To find the pressure at which BN (P-6m2) has a lattice parameter c of 6.444 Å (within 0.010 Å), I ran a series of rev-vdW-DF2 calculations with CP2K 2026.2. The choice is restricted to 0, 0.5, 1 and 1.5 GPa, since those are the only settings at which runs can be made.

A first calculation at 0 GPa comes out at 6.525 Å. The value so far is too high, and since pressure usually shortens the lattice parameters, the next setting to try is 1 GPa, which gives 6.371 Å. A linear estimate from the last two results points to roughly 0.53 GPa. Running at 0.5 GPa, the nearest setting to that, gives 6.442 Å. That meets the target within the tolerance, so we can stop here.